A search among crystals of space group I4/mcm for a given Grüneisen parameter

Which of 11 crystals of space group I4/mcm has a Grüneisen parameter of 1.616, within 0.030? The Grüneisen parameter is calculated for one candidate at a time, with PET-OMAD-S in UPET.

The Debye temperature of every candidate is known from earlier calculations. We list them below.

| candidate | elastic Debye temperature (K) |
|---|---|
| BaZrO3 | 465.3 |
| Ta2Si | 341.8 |
| Al2Cu | 384.7 |
| InTlTe2 | 137.1 |
| KHF2 | 333.9 |
| KInSe2 | 178.6 |
| KInTe2 | 148.8 |
| Ta2Be | 358.5 |
| Ta2Co | 288.6 |
| Zr2Fe | 237.3 |
| Hf2Si | 322.8 |

Earlier results for crystals of space group I4/mcm show a trend. Those with a higher Debye temperature mostly have a larger Grüneisen parameter. We use this to guide the choice.

First, Zr2Fe is calculated. The result is 1.160. This is under the target. Next is Ta2Be, with a higher Debye temperature of 358.5 K. The result is 1.629. This is the crystal we were looking for. No more candidates are needed.